Which biaxial strain in the (001) plane gives SrF2 (fluorite) a band gap of 6.73 eV? A deviation of up to 0.02 eV is accepted. The band gap is calculated with PBEsol in FLEUR MaX-R8.1. All crystal structures had been relaxed with LDA before these calculations. Calculations can be done for -1.5, 0, +1.5 and +3 % and for no other setting.

A first calculation at -1.5 % gives 7.18 eV.

The result is too high, and the first run sat at the edge of the range. So only one direction is left. Running +1.5 % gives 6.94 eV.

Assuming a straight line through the last two runs, the target falls at about +4.1 %. The nearest setting, +3 %, gives 6.72 eV.

This meets the target, 6.73 eV, within the tolerance. The search took three runs.

Here are all the runs, in the order they were done.

```json
[
  {"strain (%)": -1.5, "band gap (eV)": 7.18},
  {"strain (%)": 1.5, "band gap (eV)": 6.94},
  {"strain (%)": 3, "band gap (eV)": 6.72}
]
```